HSE06 calculations in PySCF 2.15.1 are used to find the pressure at which ScGaN2 (P3m1) has a band gap of 3.52 eV, to within 0.01 eV. All geometries come from a prior relaxation with PBEsol. Runs are limited to 0, 1.5, 3 and 6 GPa.

Initial setting 3 GPa gives 3.44 eV.
Too low. One run does not show which way to go, so a second run is made at 6 GPa: 3.52 eV.
This is within the tolerance, so the search ends.